Which of 12 crystals that contain calcium has a maximum zone-centre phonon frequency without LO shift of 632.9 cm⁻¹, to within 20.0 cm⁻¹? We calculate the maximum zone-centre phonon frequency without LO shift with SevenNet-l3i5 in SevenNet, one candidate at a time. Earlier calculations give the following values of mean nearest-neighbour distance for the candidates.

| candidate | structure | mean nearest-neighbour distance (Å) |
|---|---|---|
| CaMg2N2 | P-3m1 | 2.23 |
| CaCuS2 | P4/mmm | 2.48 |
| CaCdGeP2 | P6_3mc | 2.61 |
| Ca2In2O5 | Ima2 | 2.15 |
| Ca3Zr2HfO9 | Cmmm | 2.16 |
| CaTaO3 | cubic perovskite | 2.18 |
| BaCaGaRuO6 | F-43m | 2.15 |
| BaCaNb2O6 | Amm2 | 2.17 |
| CaTiAl2O6 | I-42m | 1.94 |
| CaZr2PbO6 | P4mm | 2.13 |
| CaSeO4 | F-43m | 1.90 |
| CaYAsS | P4/mmm | 2.89 |

In earlier results for crystals that contain calcium, candidates with a larger mean nearest-neighbour distance have mostly had a lower maximum zone-centre phonon frequency without LO shift, which points the search in a useful direction.

The first candidate is CaZr2PbO6, with a maximum zone-centre phonon frequency without LO shift of 750.0 cm⁻¹.

That is too high, so next we take a crystal with a larger mean nearest-neighbour distance: CaMg2N2, whose mean nearest-neighbour distance is 2.23 Å. It gives 489.6 cm⁻¹.

The linear estimate from the last two results places the target near a mean nearest-neighbour distance of 2.17 Å. The closest remaining candidate is BaCaNb2O6, at 2.17 Å, which yields 600.4 cm⁻¹.

Since this falls short, we choose a candidate with a smaller mean nearest-neighbour distance, namely Ca2In2O5 (2.15 Å). Its result is 632.3 cm⁻¹.

That matches 632.9 cm⁻¹ within the tolerance, so this crystal is the one sought, found after four runs.